To find out which thickness of a film with (11-20) faces gives InCuAgPd (P3m1) a surface energy of 0.630 J/m², within 0.001 J/m², we carry out a series of PBE calculations in VASP. Calculations are available only at the following settings: 4.6, 6.1, 7.6 and 9.1 Å.

The search opens with a run at 9.1 Å, which gives 0.628 J/m².

The opening run was placed at the edge of the range of settings. Its result fell short of the target, which leaves only the settings on one side to explore. Moving to 6.1 Å gives 0.714 J/m².

The runs at 6.1 Å and 9.1 Å fall on either side of the target. A run at 7.6 Å, between the two, gives 0.630 J/m².

That is close enough to the target of 0.630 J/m², and the search stops.